We now ask which of 9 crystals of space group I4/mmm that contain iron has a minimum optical phonon frequency of 170.79 cm⁻¹, within 2.00 cm⁻¹. The minimum optical phonon frequency is calculated with MACE-MPA-0 in MACE, one candidate at a time. Before starting, it helps to recall the mean nearest-neighbour distance of the candidates, known from earlier calculations:

| candidate | mean nearest-neighbour distance (Å) |
|---|---|
| LaFe2As2 | 2.495 |
| Sc2Zn4FeGe2 | 2.592 |
| Fe12PdPt3 | 2.634 |
| FeCo4 | 2.472 |
| Al3Fe2 | 2.436 |
| Fe4Pt | 2.516 |
| Sc2FeGe2Sn4 | 2.667 |
| Fe5Cu3 | 2.524 |
| FeCo2Pd2 | 2.515 |

The choice is guided by what earlier results show for crystals of space group I4/mmm that contain iron. Within this group, a larger mean nearest-neighbour distance mostly comes with a lower minimum optical phonon frequency.

For Fe5Cu3, the first crystal we calculate, the minimum optical phonon frequency is 115.41 cm⁻¹. That lies below the target, so we look for a smaller mean nearest-neighbour distance. The choice is Al3Fe2, whose mean nearest-neighbour distance is 2.436 Å, and the result is 170.09 cm⁻¹. That matches the target of 170.79 cm⁻¹, so this is the crystal we wanted, and the search is complete after two runs.